The aim of this part is to find the pressure at which the band gap of Lu2Ge2O5 (P-3m1) reaches 0.523 eV, to within 0.010 eV, using PBEsol calculations in CP2K 2026.2. Only the settings 0, 2, 4 and 8 GPa were available for the runs.

The search begins at 0 GPa, where the result is 0.599 eV. Run one used an end setting and came out too high. That leaves settings on one side only. Next is 4 GPa, which gives 0.497 eV. Since the results at 0 GPa and 4 GPa lie on either side of the target, the next step is 2 GPa, which lies between them and gives 0.545 eV. Neither 2 GPa nor 4 GPa meets the tolerance, although the target of 0.523 eV lies between their results and the two settings are neighbours. The closest result is 0.545 eV, from 2 GPa. Drawing a straight line between both results gives about 2.9 GPa for the target.